**The thickness of a film with (110) faces at which AlAs (zinc blende) reaches the wanted minimum direct gap**

The aim was a minimum direct gap of 2.061 eV for AlAs (zinc blende), within 0.050 eV, by adjusting the thickness of a film with (110) faces. All runs were HSEsol calculations in VASP 6.6.1. For the geometries, I used structures that had been relaxed with r2SCAN beforehand. Bear in mind that the only settings available for runs are 6, 10, 14.1 and 18.1 Å.

Starting at 6 Å, I obtained 1.191 eV.

The first run used a setting at one end of the range, and its result was too low. That leaves only the settings on one side, so I tried 10 Å next, which gave 1.920 eV.

The last step helped but fell short, so the next run went further, to 14.1 Å. The result was 2.038 eV.

That falls within the tolerance, so no further runs were needed.